Which of 8 crystals of space group C2/m that contain copper has a density of states near the Fermi level of 0.90 states/eV per atom, within 0.02 states/eV per atom? To answer this, the density of states near the Fermi level is computed for each candidate in turn, with LDA in FLEUR. Structural relaxation preceded these calculations and was performed with PBEsol.

The candidates and their known mean atomic mass are listed below.

| candidate | mean atomic mass (u) |
|---|---|
| Cu2AgIr | 106.8 |
| Ni3Cu4 | 61.5 |
| CoNiCu | 60.4 |
| CoCu5 | 62.8 |
| CoCuAu2 | 129.1 |
| V2Co3Cu3 | 58.7 |
| Ni2Cu2Ru | 69.1 |
| Al3Cu | 36.1 |

Previous results for crystals of space group C2/m that contain copper show mean atomic mass and density of states near the Fermi level rising together in most cases, those with a higher mean atomic mass having a higher density of states near the Fermi level. This was used to direct the search. For the first candidate, V2Co3Cu3, the density of states near the Fermi level comes out as 0.64 states/eV per atom. To raise the result, a candidate with a higher mean atomic mass is selected: Ni2Cu2Ru (69.1 u), giving 1.54 states/eV per atom. A linear estimate based on the two most recent results suggests a mean atomic mass near 61.7 u. Calculated next is Ni3Cu4, the nearest remaining at 61.5 u, giving 0.81 states/eV per atom. A straight line through the last two results puts the target at a mean atomic mass of about 62.4 u. Of the remaining candidates, CoCu5 comes nearest, with 62.8 u, and gives 0.89 states/eV per atom. As the result lies within the tolerance, the search ended with this crystal.